# Which value of the strain along [100] under uniaxial stress brings LaSc2S4I (P4/mmm) to the wanted mean nearest-neighbour distance

To see where the mean nearest-neighbour distance of LaSc2S4I (P4/mmm) comes to 2.578 Å within 0.001 Å, I varied the strain along [100] under uniaxial stress and calculated each case with PBEsol in Quantum ESPRESSO 7.5. The settings available to me are -3, -2, -1 and 0 %, and nothing in between.

The first calculation was at 0 %. It came out at 2.582 Å.

The last result was too high, and since stretching a crystal usually moves its atoms apart, -2 % was the sensible next setting. That run gave 2.573 Å.

From a linear estimate based on the last two results, the target should lie near -0.9 %. I ran the closest available setting, -1 %, and got 2.577 Å.

This meets the target of 2.578 Å within the tolerance, and I ended the search after three runs.